Calculations with PBEsol in Quantum ESPRESSO 7.5 are made, one candidate after another, to find which of 14 films with (10-10) faces reaches a work function of 4.256 eV within 0.070 eV.

For each of the candidates, the mean nearest-neighbour distance is already known from previous calculations and is shown below.

```
candidate	crystal structure	film	mean nearest-neighbour distance (Å)
HfTiN2(10-10)	P-3m1	10.5 Å	2.131
TaNbN2(10-10)	–	10 Å, N at the surface	2.160
YMgTl(10-10)	P-62m	12.9 Å	2.979
CsZrBr3(10-10)	P6_3/mmc	13.8 Å	2.927
La(10-10)	hcp	12.7 Å	3.589
ZrOs2(10-10)	P6_3/mmc	9.0 Å	2.627
TiMoC2(10-10)	R-3m	4.4 Å	1.984
NbSiC2(10-10)	P6_3mc	13.9 Å	1.921
Ti2NbAl3(10-10)	P-3m1	3.9 Å	2.669
Ta2C(10-10)	–	11 Å, Ta at the surface	2.144
Ta5NbN6(10-10)	P-62m	4.5 Å	2.003
Pd3Te4Se2(10-10)	–	10 Å, Se at the surface	2.603
TiNb3Al2Ru6(10-10)	P-3m1	7.5 Å	2.536
NbCu(10-10)	NiAs type	3.4 Å	2.396
```

Within films with (10-10) faces, earlier calculations show that a smaller work function mostly accompanies a larger mean nearest-neighbour distance. Candidates are chosen with this in mind. The search begins with La(10-10). Its work function is calculated to be 3.074 eV. The value lies below the target. The search therefore turns to CsZrBr3(10-10), whose mean nearest-neighbour distance of 2.927 Å is smaller, and obtains 2.674 eV. This runs counter to the guiding tendency: CsZrBr3(10-10) is further from the target than before. The mean nearest-neighbour distance accounts for the result only in part, and the search continues. Being too low, this result points to a crystal with a smaller mean nearest-neighbour distance. The choice falls on NbSiC2(10-10) (1.921 Å), which yields 4.753 eV. A straight line through the preceding two results points to a mean nearest-neighbour distance of about 2.161 Å. The candidate nearest this value is TaNbN2(10-10) (2.160 Å), for which 4.297 eV is obtained. Since this result is within the tolerance, the crystal in question is the one looked for.